The task in this entry is to find the biaxial strain in the (100) plane at which the minimum direct gap of TeSeO4 (Ima2) comes to 2.689 eV, with a tolerance of 0.010 eV. I use PBEsol in VASP 6.6.1. The available settings are limited to -4.5, -3, -1.5 and 0 %. No other settings can be run.

I start at 0 % and obtain 2.853 eV. The first run used a setting at one end of the available range, and its result was too high. Only the settings on one side of it are left, so I run -1.5 % next. It gives 2.777 eV. Drawing a straight line through the two latest results, I expect the target at roughly -3.2 %. The nearest setting I can use is -3 %. It gives 2.689 eV. This result lies close enough to 2.689 eV, and the search ends after three runs.